Calculations with r2SCAN in the unnamed plane-wave code are used to locate the pressure at which the lattice parameter b of TiWS4 (Imma) equals 6.6613 Å to within 0.0200 Å. Runs are available only at 0, 5, 10, 15 and 20 GPa.

We begin at 0 GPa and obtain 6.9978 Å. The last result is too high. Given that pressure usually shortens the lattice parameters, the search continues with 10 GPa. The result there is 6.7133 Å. The step helped but did not suffice. At 15 GPa, further along, the result is 6.6191 Å. Neither 10 GPa nor 15 GPa gives a result within the tolerance, although the target of 6.6613 Å falls between them. These are neighbouring settings, so no other choice remains. The closest result is 6.6191 Å, for 15 GPa, and a straight line between the two points reaches the target at about 12.8 GPa.